Calculations with PBE in Quantum ESPRESSO 7.5 are performed on one candidate at a time to find which of 15 crystals that contain nitrogen has an effective hole mass of 0.312 mₑ, within 0.060 mₑ. For each candidate, the minimum direct gap obtained in earlier calculations is given in the table below.

```
candidate  structure  minimum direct gap (eV)
AlGaInN3          Cc                    1.586
SiGeN2O           Cm                    3.422
Y3Si6N11        P4bm                    3.097
YGa4N5          Immm                    0.554
LaTaN2F2      Cmc2_1                    2.595
InBN2             Cm                    0.782
YAl3B2N6        P3m1                    2.535
ScInN2           R3m                    1.265
ScAlGa2N4      P-4m2                    2.420
Ti3Si3N8        R-3m                    1.474
Ca3Sc2N4        C2/c                    2.433
Sc5Al2N7        C2/m                    1.223
Y2GaInN4       P-42m                    0.470
ScAl2GaN4       P3m1                    2.835
YGaN2       I4_1/amd                    1.661
```

The choice of candidates was guided by earlier results for crystals that contain nitrogen, according to which those with a larger minimum direct gap mostly show a larger effective hole mass.

The first candidate is Ti3Si3N8, for which an effective hole mass of 0.699 mₑ is obtained. The result lies above the target. Accordingly, InBN2, whose minimum direct gap of 0.782 eV is smaller, is calculated next and gives 0.349 mₑ. This crystal meets the target within the tolerance and is thus the one being looked for.